Maximum zone-centre phonon frequency without LO shift of Bi2TeSe2 (single layer) as a function of biaxial strain in its plane

At which biaxial strain in its plane does the maximum zone-centre phonon frequency without LO shift of Bi2TeSe2 (single layer) reach 201.8 cm⁻¹, within 0.5 cm⁻¹? MACE-MPA-0+D3(BJ) calculations in MACE 0.3.16 are used to find out. Calculations are available only at -2, -1, 0, +1 and +2 %.

We start at 0 % and obtain 198.3 cm⁻¹. With the value too low and only one point so far, the next calculation is placed at -2 %, which yields 203.1 cm⁻¹. The last two runs, joined by a straight line, point to about -1.5 %. At -1 %, the nearest setting available, the result is 200.7 cm⁻¹. The search ends without a match. The results at -2 % and -1 %, which are neighbours among the available settings, bracket 201.8 cm⁻¹, yet both fall outside the tolerance. -1 % comes closest, at 200.7 cm⁻¹. Linear interpolation puts the target near -1.5 %.